We searched 10 crystals that contain indium for a band gap of 0.433 eV within 0.020 eV, calculating one candidate at a time with LDA in GPAW with local orbitals. Relaxation of the structures was done earlier with r2SCAN+D3(BJ). Each candidate with its known mean atomic mass:

| candidate | structure | mean atomic mass (u) |
|---|---|---|
| InS | R3m | 73.44 |
| InSe | P-6m2 | 96.90 |
| InSe | R3m | 96.90 |
| Ga3InTe4 | P3m1 | 104.30 |
| In2SeS | Pm | 85.17 |
| Ga3InS4 | P3m1 | 56.53 |
| GaIn2SeS3 | P3m1 | 67.79 |
| In2SeS | Pnma | 85.17 |
| In2SeS | P-6m2 | 85.17 |
| Ga3In5S8 | P3m1 | 64.98 |

Earlier results show that, for crystals that contain indium, the band gap is mostly smaller when the mean atomic mass is higher. This guides which candidate comes next. For InSe (R3m), the first candidate, the result is 0.188 eV. Too low. Next is In2SeS (Pm), with the lower mean atomic mass of 85.17 u, giving 0.436 eV. The result is within tolerance, so this is the crystal sought, and the search ends after two runs.